Worked solution: matching the lattice parameter a of Th2BiN2 (I4/mmm) by choice of pressure

The task is to find the pressure that brings the lattice parameter a of Th2BiN2 (I4/mmm) to 4.027 Å within 0.002 Å. I use r2SCAN in VASP for each run. I can only carry out calculations at 0, 1, 2 and 4 GPa and at no other setting.

At 0 GPa I obtain 4.072 Å.

So far the value is too high. From physics, pressure usually shortens the lattice parameters. I therefore continue with 1 GPa, and the result is 4.060 Å.

A linear estimate from the last two runs puts the target at about 3.7 GPa. I use the nearest setting, 4 GPa, and obtain 4.026 Å.

This satisfies the tolerance, so no further run is needed.